**Tuning the lattice parameter a of LaYCr2O6 (R3) by pressure**

The aim is the pressure that brings the lattice parameter a of LaYCr2O6 (R3) to 5.448 Å within 0.003 Å. The calculations use PBE in GPAW. Calculations are available only at 0, 2.5, 5 and 7.5 GPa.

The calculation at 0 GPa, the starting point, gives 5.500 Å. The value so far is too high. Since pressure usually shortens the lattice parameters, the next run used 2.5 GPa, which gave 5.481 Å. A straight line through the last two runs reaches the target at about 6.8 GPa. The nearest available setting, 7.5 GPa, gives 5.446 Å. With this, the search for 5.448 Å is complete after three runs.

For reference, the table gives all runs in the sequence in which they were performed.

| pressure (GPa) | a (Å) |
|---|---|
| 0 | 5.500 |
| 2.5 | 5.481 |
| 7.5 | 5.446 |